For Hf3NbO8 (P2/m), the strain along [010] under uniaxial stress giving a volume per atom of 12.67 Å³ within 0.01 Å³ is located by calculations with PBE in VASP 6.6.1. Calculations are available only at the following settings: 0, +1, +2 and +3 %.

A first calculation at 0 % gives 12.55 Å³. It is known that stretching a crystal usually gives it more volume. As the value was too low, the search moved to +2 %, and the result was 12.63 Å³. A linear estimate based on the last two runs points to about +3.0 %, and the nearest available setting, +3 %, yields 12.67 Å³. This is within the tolerance, and the search was stopped after three runs.

All runs are collected in the following table in the order of execution.

```
strain (%)  volume per atom (Å³)
0                          12.55
2                          12.63
3                          12.67
```